The basal-plane lattice thermal conductivity at 300 K of SiC (P6_3mc) should come to 327.2 W/(m K), within 4.0 W/(m K). The question is which strain along [0001] under uniaxial stress achieves this, and PET-OMat-S calculations in UPET settle it. The calculations could be run only at -1.5, 0, +1.5 and +3 %.

A first run at 0 % returns 356.8 W/(m K). Too high, then. One point alone does not reveal the direction, so the next run is at -1.5 %. It returns 387.7 W/(m K). By a linear estimate, the target lies near +1.4 %. The next run uses the closest setting, +1.5 %. It returns 328.0 W/(m K). The value falls within the tolerance. With three runs, the search is complete.